The aim is to find the share of Pb replaced by Sn at which HgPb3Te3Se (Amm2) has a lattice parameter b of 11.997 Å, within 0.010 Å. Each run is an LDA calculation in SIESTA. Only the settings 0, 33.3, 66.7 and 100 % are available for runs.

The search begins at 0 %, which gives 12.107 Å. Too high at the extreme setting, so the next run moves inward. At 66.7 % the result is 12.002 Å. That meets the target of 11.997 Å. Search complete.